Our goal is a band gap of 1.6 eV, within 0.1 eV, among 11 crystals that contain gallium. We run HSE06+D3(BJ) in the unnamed code on one candidate at a time. From earlier calculations we already know the formation energy of every candidate. The values are collected here:

| candidate | formation energy (eV/atom) |
|---|---|
| Ga4SeS3 (Cm) | -0.797 |
| Ga2Se3S2 (Cm) | -0.447 |
| Ga2Se2S3 (C2/m) | -0.500 |
| Ga2SeS4 (C2/m) | -0.585 |
| AlGa2InO6 (Cm) | -2.106 |
| AlGaO3 (Cmc2_1) | -2.498 |
| GaInO3 (Cmc2_1) | -1.777 |
| Ga2SeS (Cm) | -0.753 |
| Ga2S5 (C2/m) | -0.527 |
| Ga4Se3S (Cm) | -0.709 |
| GaInSeS2 (Cmc2_1) | -0.813 |

The choice is guided by what earlier results show for crystals that contain gallium: where the formation energy is higher, the band gap is mostly smaller.

We start with Ga4Se3S, which gives 1.8 eV.

That is too high, so we move to a crystal with a higher formation energy: Ga2SeS4, at -0.585 eV/atom. It gives 2.3 eV.

The result for Ga2SeS4 breaks the rule of thumb, a reminder that the formation energy is not the only factor. The search continues. We are above the target. The next crystal, Ga2Se2S3, has a higher formation energy (-0.500 eV/atom) and gives 1.6 eV.

This crystal meets the target of 1.6 eV within the tolerance, so we stop after three runs.